Aim: the strain along [0001] under uniaxial stress that brings the band gap of La2LuY3O9 (P3m1) to 3.92 eV, within 0.01 eV. Method: PBEsol in GPAW 26.7.0. The set of settings I can compute is fixed to -3.6, -2.4, -1.2 and 0 %, and no other setting can be checked.

Run 1 is at 0 %. It gives 3.96 eV. I began at the extreme setting of the range. That result was above the target, which leaves only the settings on one side. With -2.4 % I get 3.88 eV. A straight line through the last two runs reaches the target at about -1.2 %. The nearest available setting is -1.2 %, which gives 3.93 eV. With this the target is met, and I close the search after three runs.

All runs described so far are summarized below in the order in which I carried them out.

| strain (%) | band gap (eV) |
|---|---|
| 0 | 3.96 |
| -2.4 | 3.88 |
| -1.2 | 3.93 |